The aim was to find the share of Mn replaced by Re that brings the bulk modulus of Mn3CdGe2 (P6/mmm) to 167 GPa, within 6 GPa. The calculations used r2SCAN in the unnamed plane-wave code. Runs can be performed at 0, 33.3, 50, 83.3 and 100 %, and at no other setting.

We started at 0 % and obtained 72 GPa. Starting at the limit of the range, the first run gave too low a value. The remaining settings all lie on one side of it. Of these, 33.3 % comes next. Its run gives 111 GPa. Drawing a straight line through the last two results gives about 81 % for the target. The closest setting available, 83.3 %, gave 166 GPa. This meets the tolerance. In total, the search required three runs.

The table below lists all runs described above in the order in which they were performed.

| share replaced (%) | bulk modulus (GPa) |
|---|---|
| 0 | 72 |
| 33.3 | 111 |
| 83.3 | 166 |